**Searching among crystals of three elements for a given effective electron mass**

Which of the 13 crystals of three elements has an effective electron mass of 0.36 mₑ, within 0.02 mₑ? We calculate the effective electron mass of one candidate after another with r2SCAN+D3(BJ) in GPAW. All structures had been relaxed with PBE before the properties were calculated with a different method.

For reference, the table lists the minimum direct gap of each candidate, taken from earlier calculations.

```
candidate     structure  minimum direct gap (eV)
Al3SbAs2           P3m1                     0.99
K2CuAs             Cmcm                     1.49
GaInP2             P3m1                     1.00
Cs3RbF4            Cmmm                     5.93
GaAlP2             P3m1                     2.08
BaSrF4           P4/mmm                     7.15
KNaO       half-Heusler                     2.37
Al2CS               R3m                     2.21
SrCdF4           P4/mmm                     4.74
ZnSiCl6             R-3                     2.71
SiGeO4               C2                     4.91
GaAlAs2            P3m1                     1.26
ZnPbCl6             R-3                     1.04
```

Earlier results for crystals of three elements show that those with a larger minimum direct gap mostly have a larger effective electron mass, and we use this to guide the choice of the next candidate. For the first candidate, GaAlAs2, the calculation gives 0.08 mₑ. The result is too low, so we pick SrCdF4, which has a larger minimum direct gap of 4.74 eV. Its calculation gives 0.52 mₑ. The result is too high, so we pick ZnSiCl6, which has a smaller minimum direct gap of 2.71 eV. Its calculation gives 0.56 mₑ. Contrary to the rule of thumb, ZnSiCl6 takes us further from the target. The minimum direct gap evidently does not decide everything, and we go on from here. Since the result is above the target, we turn to a crystal with a smaller minimum direct gap, namely K2CuAs (1.49 eV). It gives 0.35 mₑ. We have therefore found the crystal in question and can stop here.